Using PET-OMat-S in UPET 0.3.1, we look for a crystal with a Young's modulus of 434.5 GPa, within 10.0 GPa, among 11 crystals that contain tantalum. The candidates are calculated one by one. We start from the formation energy of each candidate, which earlier calculations provide. The values are collected below.

| candidate | structure | formation energy (eV/atom) |
|---|---|---|
| Ti5Ta3Si8 | Pmm2 | -0.42 |
| Ta5NbC2N4 | Cm | -0.90 |
| Ta3Nb2VN6 | P-6 | -1.07 |
| Ta2NbCN2 | P3m1 | -0.92 |
| TaW3 | Ama2 | 0.06 |
| TaCrC2 | P-6 | 0.12 |
| TaNbWC3 | P-62m | -0.05 |
| TaNbP2 | Pc | -0.96 |
| TaAgIrMo | Pmm2 | 0.05 |
| TaNbMo2P4 | Imm2 | -0.79 |
| Ta2MoC3 | P-3m1 | -0.38 |

For crystals that contain tantalum, a higher formation energy mostly goes with a lower Young's modulus, according to earlier results. This helps us decide which candidate to try.

1. First we calculate Ta2NbCN2 and obtain 477.9 GPa.
2. The value is too high, so we choose TaNbMo2P4, which has a higher formation energy of -0.79 eV/atom. The calculation gives 314.8 GPa.
3. A straight line through the last two results puts the target at a formation energy of about -0.89 eV/atom. Of the remaining candidates, Ta5NbC2N4 (-0.90 eV/atom) comes nearest, and it gives 426.2 GPa.

We are within the tolerance now, so the search stops here with this crystal after three runs.